The question here is at which share of S replaced by Te the formation energy of CuInS2 (I-42d) reaches -0.48 eV/atom, within 0.02 eV/atom, and calculations with optPBE-vdW in VASP 6.6.1 are used to answer it. Runs are possible at no settings other than 0, 25, 50, 75 and 100 %, so the question can be answered only to within the spacing of this set.

The search opens with a run at 100 %, which gives -0.26 eV/atom. The search began at an end of the available settings, where the result proved too high. With every remaining option on the opposite side, the natural next step was 50 %, and it produced -0.40 eV/atom.

A linear estimate from the last two results places the target at about 21 %, so the next run is made at 25 %, the closest setting available, and gives -0.48 eV/atom. This lies within the tolerance, and the search ends here.